### On the pressure required for a chosen volume per atom in ZnSnO2 (Pm)

For ZnSnO2 (Pm), the volume per atom is to be brought to 13.7 Å³, within 0.2 Å³, by varying the pressure. Calculations with PBEsol in CP2K 2026.2 supply the values. The accessible settings are limited to 0, 4, 8 and 16 GPa.

The search begins at 0 GPa, which gives 15.8 Å³.

So far the result is too high. It is known that pressure lowers the volume per atom. The search therefore moves to 4 GPa, which gives 14.5 Å³.

A linear estimate from the last two results puts the target near 6.5 GPa. The closest setting available, 8 GPa, gives 13.7 Å³.

The search ends here, after three runs. The result is within the tolerance.